Among 11 crystals that contain germanium, a crystal is sought with a minimum optical phonon frequency of 32 cm⁻¹, within a tolerance of 4 cm⁻¹. The minimum optical phonon frequency of each candidate is calculated in turn with PET-OMat-S, using UPET 0.3.1.

Earlier calculations provide the bulk modulus for every candidate, as given in the following table.

| candidate | structure | bulk modulus (GPa) |
|---|---|---|
| Si3GeSn2N8 | C2 | 190.1 |
| CoGe | P2_13 | 146.7 |
| HfGeSn2N4 | Cm | 83.1 |
| Ge3Pb4C | Amm2 | 41.8 |
| Ge4SnPb | P3m1 | 44.0 |
| CrCuGe2O6 | R3 | 156.1 |
| GeSn | wurtzite | 44.6 |
| Ti3MoGe2 | P-3m1 | 153.7 |
| Lu2GeTe | I-42d | 38.0 |
| Si6Ge3C | Cm | 87.2 |
| Pd8Si7Ge | Pm | 140.0 |

The choice is guided by a trend in earlier results for crystals that contain germanium: those with a higher bulk modulus mostly show a higher minimum optical phonon frequency. The first candidate is CoGe, for which the minimum optical phonon frequency comes out as 128 cm⁻¹. The result lies above the target. A candidate with a lower bulk modulus is therefore selected, namely Lu2GeTe, at 38.0 GPa, and its calculation yields 20 cm⁻¹. The last two results, joined by a straight line, point to a bulk modulus of about 50.1 GPa. This is best matched among the remaining candidates by GeSn (44.6 GPa), for which the value is 30 cm⁻¹. GeSn, at 30 cm⁻¹, satisfies the target of 32 cm⁻¹, so no further candidates need be calculated.